On the pressure needed for a given lattice parameter c in CuPt (P4/mmm)

To find the pressure that brings the lattice parameter c of CuPt (P4/mmm) to 3.505 Å within 0.005 Å, runs with WC in Quantum ESPRESSO are made at several settings. Runs could be performed at 0, 3, 6, 9 and 12 GPa and at no other settings.

Starting at 9 GPa, the value obtained is 3.483 Å.

Here the value was too low, and pressure usually shortens the lattice parameters. The next setting chosen on that basis was 3 GPa, giving 3.529 Å.

Drawing a straight line through the last two results puts the target near 6.1 GPa, so the next run is at 6 GPa, the closest setting available. It gives 3.505 Å.

The result falls within the tolerance, which concluded the search.